Aim: to find the pressure at which the lattice parameter a of WMoTeSe3 (P3m1) reaches 3.313 Å, within 0.002 Å. Method: PBE+D3(BJ) calculations in VASP 6.6.1. The protocol allows calculations at 0, 1.5, 3 and 4.5 GPa and at no intermediate or further settings.

At 0 GPa the first result is 3.331 Å. The current result is too high. It is known that pressure usually shortens the lattice parameters, so the search moves to 3 GPa, where the value is 3.296 Å. On a linear estimate the target lies at about 1.5 GPa. Of the settings available, 1.5 GPa is nearest. It gives 3.313 Å. With this result inside the tolerance, the search is concluded.